### Search among crystals of space group P3m1 for a target elastic constant C33

Using PET-MAD-S 1.6 in UPET 0.3.1, we searched among 16 crystals of space group P3m1 for one whose elastic constant C33 is 221.9 GPa, allowing a deviation of 10.0 GPa, and calculated the candidates one by one.

As a starting point, the volume per atom of each candidate, obtained in earlier calculations, is given in the table below.

| candidate | volume per atom (Å³) |
|---|---|
| Al4Sb3As | 27.861 |
| Zn2Ga5Ge | 19.739 |
| TaNbC | 13.952 |
| GaInSb2 | 31.994 |
| YAl3In2N6 | 10.726 |
| Zn4TeSe2S | 23.354 |
| Zn6TeSe2S3 | 22.061 |
| Ta2GeSnC2 | 17.052 |
| Y3ScIn4B4N12 | 12.473 |
| CdHgTeS | 30.294 |
| TiAl2Pt | 15.622 |
| Zn5Cd3S8 | 21.644 |
| MgZn5Te5S | 27.768 |
| SiSnC2 | 13.171 |
| TiNbSi | 17.295 |
| Ca2PCl | 28.591 |

Earlier results for crystals of space group P3m1 show that those with a larger volume per atom mostly have a lower elastic constant C33, and this was used to guide the choice of candidates.

For CdHgTeS, the first candidate, the elastic constant C33 turned out to be 77.9 GPa. That was lower than wanted, so the search continued with Zn6TeSe2S3, which has a smaller volume per atom at 22.061 Å³. Its result was 126.3 GPa. With the value below the target, we moved to TiNbSi, whose volume per atom of 17.295 Å³ is smaller, and found 212.2 GPa. With this result the sought crystal had been found, and no further candidates were examined.